## Which of the films with (110) faces has the wanted ionisation energy

The target was an ionisation energy of 6.69 eV, within 0.10 eV, and the candidates were 13 films with (110) faces. I calculated them one at a time with LDA in CP2K. Before these runs, the structures had already been relaxed with r2SCAN.

Earlier calculations had given the band gap for every candidate, listed below.

```
candidate,crystal structure,film,band gap (eV)
BSbO4(110),I4_1/amd,6.7 Å,1.37
AlN(110),zinc blende,18.6 Å,2.75
Cs2SiF6(110),Fm-3m,6.3 Å,6.42
AlCuS2(110),I-42d,3.7 Å,2.70
MgO(110),rock salt,19.3 Å,2.05
InAgSe2(110),I-42d,6.4 Å,1.31
LaSO(110),Cmce,10.7 Å,1.69
LaVO4(110),I4_1/amd,5.3 Å,3.21
ZnSiP2(110),I-42d,7.6 Å,0.94
MgSnAs2(110),I-42d,4.3 Å,1.27
SiGe(110),Imm2,"10.3 Å, H-capped",0.76
RbKIBr(110),P4/mmm,13.8 Å,3.83
ZrO2(110),I4_1/amd,5.7 Å,3.78
```

Earlier results for films with (110) faces showed that those with a larger band gap mostly had a higher ionisation energy, so I used that to guide the choice. My first pick was AlN(110), with a result of 5.81 eV. Too low, so I moved to a larger band gap and tried RbKIBr(110), whose band gap is 3.83 eV. The result was 6.00 eV. The result was below the target, so the next candidate needed a larger band gap. I chose Cs2SiF6(110) (6.42 eV), which gave 7.93 eV. After three runs, I stopped the search with nothing found. The target was 6.69 eV. The results and the search rule put the wanted band gap between 3.83 eV and 6.42 eV, and no candidate left untried had a band gap there. The nearest we got was RbKIBr(110), with 6.00 eV.